A crystal with an elastic constant C12 of 176 GPa, within 4 GPa, is sought among 13 crystals that contain nickel. One candidate at a time is calculated with PBEsol in GPAW 26.7.0.

The formation energy of each candidate is known from earlier calculations. The values are listed below.

| candidate | formation energy (eV/atom) |
|---|---|
| ZnNi (CsCl type) | −0.257 |
| AlNiRu (P3m1) | −0.157 |
| CoNi3 (Cu3Au type) | 0.012 |
| ScNi3 (Cu3Au type) | −0.411 |
| NiSe (NiAs type) | −0.288 |
| HfNiSi (half-Heusler) | −0.845 |
| HfNiPb (half-Heusler) | −0.395 |
| TiNiSn (half-Heusler) | −0.603 |
| NiPtRu2 (P-6m2) | 0.161 |
| ZrNi3 (Cu3Au type) | −0.461 |
| NiCuSi (half-Heusler) | −0.128 |
| Ni2AgGe (Heusler) | −0.050 |
| TiNiSi (half-Heusler) | −0.819 |

Among crystals that contain nickel, a higher formation energy mostly goes with a higher elastic constant C12. This is known from earlier results. We use it to choose the next candidate. For AlNiRu, the first candidate, the elastic constant C12 is 151 GPa. This result is too low, so the next candidate should have a higher formation energy. It is CoNi3, with a formation energy of 0.012 eV/atom, and gives 186 GPa. A linear estimate gives a formation energy of about −0.036 eV/atom. Among the remaining candidates, Ni2AgGe comes closest at −0.050 eV/atom. It gives 174 GPa. This crystal is the one that was sought. Its value matches the target of 176 GPa within the tolerance.